**A search over pressure for the wanted density of Co3NiSi8 (Pm-3m)**

The goal is a density of 5.029 g/cm³ for Co3NiSi8 (Pm-3m), within 0.020 g/cm³. We look for the pressure that gives it. The runs use SevenNet-0 in SevenNet. The catch is that runs exist for 0, 4, 8, 12 and 16 GPa and for nothing in between.

First try: 0 GPa. That gives 4.916 g/cm³. The value came out too low. What we know is that pressure raises the density. So 8 GPa is the sensible next step. It gives 5.151 g/cm³. From a straight line through the last two runs, the target sits at roughly 3.8 GPa. Running at 4 GPa, the closest option, gives 5.040 g/cm³. That result falls inside the tolerance. The search ends here, with three runs in total.